Finding the strain along [010] under uniaxial stress at which AlGaInP3 (Cm) reaches a target uniaxial stress

The task is to bring the uniaxial stress of AlGaInP3 (Cm) to -0.79 GPa, within 0.10 GPa, by changing the strain along [010] under uniaxial stress. Each run is a PBEsol calculation in VASP. Only a fixed set of settings can be used. These are -1, -0.5, +0.5 and +1 %.

At -1 %, the first run gives -1.16 GPa.

From physics we know that more stretching needs more tensile stress. The current value is too low, so we move to -0.5 %. The result is -0.57 GPa. So none of the available settings works. The results for the neighbours -1 % and -0.5 % enclose -0.79 GPa, yet both lie outside the tolerance. The nearer one is -0.5 %, with -0.57 GPa. A straight line through both results reaches -0.79 GPa near -0.69 %.